## A worked example: setting the minimum direct gap of SnO2 (rutile) through the biaxial strain in the (100) plane

This section shows how the biaxial strain in the (100) plane needed for a minimum direct gap of 0.716 eV in SnO2 (rutile) can be found by calculation. We accept a deviation of 0.010 eV and use optB88-vdW in VASP 6.6.1. Only the settings -1, 0, +1 and +2 % are available for the calculations.

A first calculation is made at −1 %. The result is 0.850 eV. Since the first run sat at the edge of the available settings and its value was too high, the remaining settings all lie on one side. Of these, 0 % is tried next and gives 0.721 eV. The value agrees with the target of 0.716 eV within the tolerance, which concludes the search after two runs.